The strain along [0001] under uniaxial stress is varied until the band gap of MoSe2 (R3m) equals 1.716 eV to within 0.010 eV. Each run is a calculation with HSE12 in VASP. The crystal structures used in these calculations had previously been relaxed with HSE06+D3. The set of admissible settings is restricted to -2, -1, 0, +1 and +2 %.

Starting at −2 %, the value obtained is 1.531 eV. At the extreme setting used first, the computed value is too low. The remaining settings lie on a single side, and −1 % is taken next. It gives 1.595 eV.

From the last two points, a linear estimate puts the target at roughly +0.9 %. Using +1 %, the nearest available setting, the calculation gives 1.718 eV. The deviation from 1.716 eV is within the tolerance. The search is therefore complete after three runs.

A complete record of the runs described above, in the order of execution, is given below.

```
strain (%)  band gap (eV)
−2                  1.531
−1                  1.595
1                   1.718
```